We want the strain along [001] under uniaxial stress at which Sc6CdB2Sb (P4/mmm) has a density of 4.35 g/cm³, within 0.01 g/cm³. The calculations for this are done with PET-OMAD-S in UPET. The available settings are 0, +1.2, +2.4 and +3.6 %, and runs can only be done at these values.

Our first run is at 0 %. It gives 4.46 g/cm³. The value so far is too high. Since stretching a crystal usually lowers its density, the next run uses +2.4 %, and it gives 4.39 g/cm³.

If we draw a straight line through the last two results, it hits the target at about +3.8 %. We run the nearest available setting, +3.6 %, and get 4.35 g/cm³. Good, that lies within the tolerance of the target value. The search ends here.